# Which of the crystals of space group P-43m has the wanted effective electron mass

Among 9 crystals of space group P-43m, we look for one that reaches an effective electron mass of 0.315 mₑ, within 0.020 mₑ, calculating each candidate with PBE in CP2K. We know the band gap of each candidate from earlier calculations, and the table shows these values.

```
candidate   band gap (eV)
SiSn3C4             1.842
SrLi3GaTe4          0.493
AlIn3P4             1.008
NaLi4Ag3S4          1.029
SrLi3AlTe4          1.194
SrLi3InTe4          0.759
Hf3SnO8             3.882
Mg4HfN4             2.092
SnC7                1.628
```

Among crystals of space group P-43m, a larger band gap mostly goes with a larger effective electron mass, as earlier results show. The search uses this to choose its candidates.

For SnC7, the first candidate, the calculated effective electron mass is 0.482 mₑ. The result lies above the target. We therefore turn to NaLi4Ag3S4, whose band gap of 1.029 eV is smaller, and obtain 0.194 mₑ. From a straight line through the last two results, the target corresponds to a band gap of about 1.281 eV. Of the crystals left, SrLi3AlTe4 (1.194 eV) fits best and returns 0.301 mₑ. The crystal thus fulfils the condition, and the search ends after three runs.